This page records a search for the share of Hf replaced by Zr at which the lattice parameter a of HfO2 (P2_1/c) comes to 5.124 Å, with a tolerance of 0.002 Å. All runs use r2SCAN in the unnamed code. Only the settings 0, 25, 50 and 75 % are available for runs.

Starting at 75 %, the result is 5.144 Å. With the first run at the end of the available range and its result too high, the search can only move one way. Next is 25 %, which gives 5.124 Å. This meets the target of 5.124 Å within the tolerance, so no further runs are needed.